### Finding the strain along [1-100] under uniaxial stress for a target uniaxial stress in CoO (R-3m)

The goal is a uniaxial stress of 2.156 GPa for CoO (R-3m), within 0.400 GPa. The setting varied is the strain along [1-100] under uniaxial stress. Calculations use PBEsol in VASP 6.6.1. Calculations are restricted to the settings -2.4, -1.2, +1.2 and +2.4 %.

Run one uses -2.4 %. It yields -4.777 GPa. The current value is too low. It is known that more stretching needs more tensile stress. The search therefore moves to -1.2 %, which gives -2.286 GPa. Fitting a straight line to the last two runs gives an estimate of +0.9 %. The run is made at +1.2 %, the nearest available setting. The result is 2.101 GPa. The result is close enough to the target. The search finishes after three runs.